Among 9 crystals that contain selenium, we search for one with a density of 5.62 g/cm³ within 0.07 g/cm³, calculating each candidate separately with PBEsol in VASP 6.6.1. The mean atomic mass of each candidate is already known and listed below.

| candidate | structure | mean atomic mass (u) |
|---|---|---|
| BaCuSnSe4 | I4mm | 90.8 |
| HfTi2Pb3Se9 | Cmmm | 107.1 |
| BaFe2Se4 | I4/m | 80.7 |
| ZnCd2HgSe3S | Pm | 95.0 |
| SrSe | CsCl type | 83.3 |
| Ag2Se | Pn-3m | 98.2 |
| InBiSe2 | R-3m | 120.4 |
| Sn4TeSeS6 | C2 | 72.8 |
| HgCdSe2 | Pmn2_1 | 117.7 |

Since earlier results for crystals that contain selenium show that a higher mean atomic mass mostly comes with a higher density, the mean atomic mass serves as a guide.

Starting with ZnCd2HgSe3S, the calculation gives a density of 6.08 g/cm³. To bring the result down, the search picks a crystal with a lower mean atomic mass: BaCuSnSe4 (90.8 u). It gives 5.61 g/cm³. Since this crystal meets the target, the search is complete after two runs.